Task: tune the pressure until Si4Ge2PbC3 (R3m) has a volume per atom of 14.1 Å³, within 0.1 Å³. All runs are r2SCAN+rVV10 in VASP. The available settings are limited to 0, 2, 4, 6 and 8 GPa, and the answer must be sought among these.

The first run, at 6 GPa, gives 14.3 Å³. The value so far is too high. Since pressure lowers the volume per atom, the next run uses 8 GPa, which gives 14.1 Å³. This falls within the tolerance of the target, and the search ends after two runs.